**Locating the strain along [010] under uniaxial stress that yields the required volume per atom in Al2Ga2AsP3 (Amm2)**

The volume per atom of Al2Ga2AsP3 (Amm2) is calculated at several values of strain along [010] under uniaxial stress with PBE in VASP, until it reaches 21.66 Å³ to within 0.03 Å³. Calculations are available only at -2.4, -1.2, 0, +1.2 and +2.4 %.

The initial calculation, at 0 %, returns 21.52 Å³.
At this stage the result is too low. It is known that stretching a crystal usually gives it more volume, so the search moved to +2.4 %, which gave 21.79 Å³.
A straight line through the last two runs reaches the target at about +1.2 %. The nearest available setting is +1.2 %, which gives 21.66 Å³.
As this is within the tolerance around the target, the search ends.